### Adjustment of the effective hole mass of SiGeO4 (P-42_1m) through the biaxial strain in the (001) plane

For SiGeO4 (P-42_1m), the biaxial strain in the (001) plane is sought at which an effective hole mass of 1.33 mₑ is obtained, with a tolerance of 0.01 mₑ. All runs were carried out with PBEsol in VASP 6.6.1. Runs can be carried out at -1, 0, +1 and +2 % and at no other settings.

The first calculation, at 0 %, gives 1.27 mₑ. With the value too low and the direction of change not yet known, a second setting, +1 %, is tried. This gives 1.30 mₑ.

A linear estimate from the last two runs places the target at about +2.0 %. The calculation is therefore performed at +2 %, the closest available setting, and yields 1.33 mₑ. This is within the tolerance of the target, 1.33 mₑ, and the search was ended after three runs.